SiSn (zinc blende): setting the mean nearest-neighbour distance by share of Sn replaced by Ge

The question is which share of Sn replaced by Ge brings the mean nearest-neighbour distance of SiSn (zinc blende) to 2.4019 Å, within 0.0100 Å. Calculations with PBEsol in VASP 6.6.1 answer it. The set of possible settings is limited to 0, 25, 50, 75 and 100 %.

Run one is at 25 %. It gives 2.4985 Å.
The value exceeds the target. One run cannot show which way to go. A second run at 50 % gives 2.4685 Å.
The result moved toward the target but did not reach it. A further step, to 75 %, gives 2.4356 Å.
Right direction, too small a step. The next setting is 100 %. It yields 2.3986 Å.
This is within the tolerance. The search ends.
Exactly 2.4019 Å corresponds to about 97.8 %, by interpolation between runs.